**Finding a crystal with a target formation energy among crystals that contain gallium**

We look for a crystal among 9 crystals that contain gallium with a formation energy of -0.310 eV/atom, to within 0.010 eV/atom. Each candidate is calculated separately, using PET-MAD-S 1.6+D3(BJ) in UPET 0.3.1. The following table gives the mean nearest-neighbour distance for each candidate, as obtained in earlier calculations.

```
candidate          mean nearest-neighbour distance (Å)
YScGaN3 (Pmmm)                                   2.214
Ga2Se5 (C2/m)                                    2.417
Ga4In4Se7S (Pm)                                  2.504
GaSe (P6_3mc)                                    2.448
Ga3In3Sb2As4 (Cm)                                2.525
Ga2InAs3 (P3m1)                                  2.483
Ga2In2TeSeS2 (P3)                                2.531
AlGa2In3P6 (Cm)                                  2.398
ScGaIn2N4 (P1)                                   2.032
```

Among crystals that contain gallium, a larger mean nearest-neighbour distance has mostly gone with a higher formation energy in earlier results, and the search uses this to choose the next candidate.

We start with Ga2InAs3, which gives -0.380 eV/atom. The target lies above this result, so the search continues with Ga3In3Sb2As4, which has a larger mean nearest-neighbour distance of 2.525 Å. It yields -0.307 eV/atom. That settles it after two runs: this crystal is the one we were looking for.